**A target gap between filled and empty levels among point defects in crystals that contain titanium**

The target is a gap between filled and empty levels of 2.931 eV, with a tolerance of 0.100 eV. There are 14 point defects in crystals that contain titanium to choose from. Each gap between filled and empty levels comes from an HSE06 calculation in the unnamed plane-wave code. Each candidate has a known change in volume per atom from previous calculations. The table shows these values.

```
candidate   crystal structure                      defect  change in volume (%)
CaTiO3                   Pnma   S-doped, cell of 40 atoms                   4.6
CaTiGeO5                 C2/c  Pb-doped, cell of 32 atoms                   3.6
PbTiO3                   P4mm  As-doped, cell of 40 atoms                   0.7
TiFe4Si3               P4/mmm  As-doped, cell of 32 atoms                   1.0
Ti4Bi2O11                C2/m   S-doped, cell of 34 atoms                   5.3
BaTiS4                   C2/c  Zr-doped, cell of 48 atoms                   1.0
TiO2                 I4_1/amd  Cu-doped, cell of 54 atoms                  −0.3
Sr2TiO4                I4/mmm                       5% Se                   4.4
MgTiNi2Sb2              I-42d                    6.25% Te                   0.1
TiZnO3                    R-3                    12.5% Cd                   1.8
Ti3PbO7                P2_1/m  Ag-doped, cell of 44 atoms                  −0.7
Ti4AlN3              P6_3/mmc                      25% In                   1.3
TiBi2O5                Cmc2_1   P-doped, cell of 32 atoms                   4.1
Zr3TiO8                 P-43m  Bi-doped, cell of 48 atoms                   1.9
```

Among point defects in crystals that contain titanium, a larger change in volume per atom usually goes with a larger gap between filled and empty levels. The search uses this to pick the next candidate. The search starts with Bi-doped Zr3TiO8. The result is 1.330 eV. The last result is too low. A larger change in volume per atom should help, so P-doped TiBi2O5 (4.1 %) is calculated. It gives 1.505 eV. The value is too low. The next crystal, S-doped Ti4Bi2O11, has a larger change in volume per atom of 5.3 %. The result is 3.506 eV. A linear estimate from the last two results points to a change in volume per atom near 5.0 %. The closest remaining candidate is S-doped CaTiO3 (4.6 %). Its result is 3.469 eV. The last result is too high. A smaller change in volume per atom should help, so Sr2TiO4 with 5% Se (4.4 %) is calculated. It gives 2.881 eV. This crystal is the one that was searched for.